Pressure as a means of adjusting the lattice parameter a of AlH3 (R-3c)

The question was at which pressure the lattice parameter a of AlH3 (R-3c) comes to 4.1855 Å, within 0.0200 Å. We answered it with vdW-DF-C09 calculations in SIESTA. Calculations are available only at 0, 5, 10, 15 and 20 GPa.

We started at 0 GPa and obtained 4.3758 Å. So far the result is too high. It is known that pressure usually shortens the lattice parameters. The search therefore moves to 10 GPa. There the value is 4.0736 Å. Drawing a straight line through the last two results gives about 6.3 GPa for the target. The closest setting available, 5 GPa, gave 4.1894 Å. This lies within the tolerance of the target value. No further runs are needed.